The question here is at which pressure the change in volume per atom of SnGeSiC (Pmm2) reaches -6.70 %, within 0.40 %. Calculations with r2SCAN in VASP 6.6.1 are used to answer it. Calculations are available only at the following settings: 4, 8, 12 and 16 GPa.

We begin at 12 GPa and obtain -9.35 %. This is too low, and from one run alone we cannot tell which way to go. A second run at 8 GPa gives -6.73 %. That is close enough to the target of -6.70 %, and the search stops.